Screening crystals of space group Pmm2 for a target band gap

Out of 12 crystals of space group Pmm2, I want one whose band gap comes to 2.97 eV within 0.10 eV. The calculations use LDA in VASP, and I do them for one candidate at a time. The crystal structures were relaxed beforehand with PBE. I start from the mean atomic mass, which is available for all candidates:

| candidate | mean atomic mass (u) |
|---|---|
| Sr2ZrTiO6 | 41.0 |
| HfTi2Nb3N6 | 53.1 |
| TiNi3Ru3W | 88.9 |
| Ba2ZrTiO6 | 51.0 |
| SrZr2SnO6 | 48.5 |
| MnCoNiPd | 69.7 |
| BaZr2SnO6 | 53.4 |
| NbAlPb2O6 | 63.0 |
| Ca2ZrTiO6 | 31.5 |
| Al4SbAs3 | 56.8 |
| Co5Pd3Si2Ge2 | 67.9 |
| RhRu5 | 101.4 |

Earlier results for crystals of space group Pmm2 show that those with a higher mean atomic mass mostly have a smaller band gap. This relation guides the choice among the candidates. First run: BaZr2SnO6, giving 2.82 eV. The value lies below the target, which points to a lower mean atomic mass. The next candidate is Ba2ZrTiO6, with 51.0 u, and it yields 2.21 eV. The rule of thumb fails for Ba2ZrTiO6, whose result is further from the target. I note that mean atomic mass is not decisive and go on. Since the result is below the target, I picked a crystal with a lower mean atomic mass: Sr2ZrTiO6, at 41.0 u. It gives 2.41 eV. Since the result is below the target, I picked a crystal with a lower mean atomic mass: Ca2ZrTiO6, at 31.5 u. It gives 2.87 eV. This is the crystal I was looking for, so the search ends here.